This entry seeks the biaxial strain in the (10-10) plane at which ZnGeO3 (R3c) has a mean nearest-neighbour distance of 1.908 Å. A deviation of 0.002 Å is accepted. The runs use PBE in GPAW. Only the settings -2, -1, 0, +1 and +2 % are available for runs.

The search starts at 0 %. The value there is 1.923 Å. It is known that stretching a crystal usually moves its atoms apart. The value reached so far is too high. The next run therefore uses -2 %. Its result is 1.905 Å. The runs at -2 % and 0 % lie on either side of the target. A run at -1 %, in between, gives 1.914 Å. The results for -2 % and -1 % straddle 1.908 Å. The two settings are neighbours, so no setting lies between them. Neither result is close enough. The closest setting is -2 %, with a value of 1.905 Å. The target would be reached at about -1.7 % on a straight line.